There are 10 candidates, all crystals that contain antimony. The goal is a mean nearest-neighbour distance of 2.3980 Å, with a tolerance of 0.0400 Å. Calculations use PBEsol in the unnamed code, one crystal at a time.

Each candidate's mean atomic mass is listed below. No calculation is needed for it.

```
candidate	mean atomic mass (u)
AuSn2Sb2 (Aea2)	136
Sc4PdPt3Sb4 (P-43m)	113
Ba2AlSbO6 (P4/mmm)	52
InSb (P4/nmm)	118
Zn3Ga3Sb2AsS3 (Cm)	68
Ba2LuSbO6 (Fm-3m)	67
HgGeSb2 (R3m)	129
TaSbO5 (P2/m)	55
Bi7Sb (R3m)	198
GeSb2Te3Se (Imm2)	111
```

Earlier results for crystals that contain antimony show a trend. Those with a higher mean atomic mass mostly have a larger mean nearest-neighbour distance. This guides the choice.

Bi7Sb is calculated first. It gives 3.0378 Å.

The value lies above the target. A candidate with a lower mean atomic mass is needed. InSb, at 118 u, gives 3.0011 Å.

That is too high. The next candidate has a lower mean atomic mass: Ba2AlSbO6, at 52 u. It gives 2.1259 Å.

Fitting a straight line to the last two points gives a mean atomic mass of about 73 u. Zn3Ga3Sb2AsS3, at 68 u, is the nearest match left. It yields 2.4047 Å.

This is the crystal sought. The search ends after four runs.